Using PBEsol in Quantum ESPRESSO, we search for the share of Pd replaced by Rh at which the Poisson's ratio of Pd (fcc) equals 0.38 to within 0.01. In answering this, we are restricted to the settings at which a run can be made, namely 0, 25, 50, 75 and 100 %.

Starting at 50 %, we obtain 0.32. That lies below the target. With only one run we do not yet know which way to move, so we add a run at 75 %, which yields 0.29. By a linear estimate from the last two runs, the target should lie at about 0 %. The run at 0 %, the nearest setting available, gives 0.38. This meets the target of 0.38 within the tolerance, which brings the search to an end.